For Ba2HfTiO6 (P4/mmm), the strain along [100] under uniaxial stress is changed until the volume per atom comes to 13.39 Å³, within 0.01 Å³. Method: PET-MAD-S 1.6. Program: UPET. Runs are available only at -3.6, -2.4, -1.2 and 0 %.

At 0 %, the first run gives 13.65 Å³. Current value: too high. It is known that stretching a crystal usually gives it more volume. That points to -2.4 %, which gives 13.47 Å³. By a straight line through the last two results, the target lies near -3.5 %. So the next run is at -3.6 %. It gives 13.39 Å³. This is within the tolerance. The search ends.